At which biaxial strain in its plane does the band gap of SnSb2Te4 (single layer) come to 0.82 eV, within 0.01 eV? I answered this with calculations using r2SCAN in the unnamed plane-wave code. Only -1.5, 0, +1.5 and +3 % can be used as settings.

A first run at +3 % results in 0.59 eV. The value from the first run, taken at an end of the range, was too low. The settings left to try all lie on the same side of it. Of these, 0 % is next, with a result of 0.78 eV. Since the last step did not go far enough, I moved on to -1.5 % and obtained 0.82 eV. That is close enough to the target of 0.82 eV, and no further runs were needed.

Below, each run mentioned in the text appears in the order in which I performed it.

```
strain (%)  band gap (eV)
3                    0.59
0                    0.78
-1.5                 0.82
```